Biaxial strain in the (001) plane required for a given density of ZrHfGe2O8 (I-4)

For ZrHfGe2O8 (I-4), the biaxial strain in the (001) plane was sought at which the density equals 6.996 g/cm³ to within 0.010 g/cm³, using MACE with MACE-MPA-0+D3(BJ). Of all conceivable settings, runs are possible only at -0.8, 0, +0.8 and +1.6 %.

The first run, at 0 %, gave 7.124 g/cm³. It is known that stretching a crystal usually lowers its density. Because the current value is too high, +0.8 % was chosen next, and it yielded 7.061 g/cm³. A linear estimate from the last two results places the target near +1.63 %. The closest available setting is +1.6 %, which gave 6.997 g/cm³. The target of 6.996 g/cm³ is thereby met within the tolerance, and the search was stopped.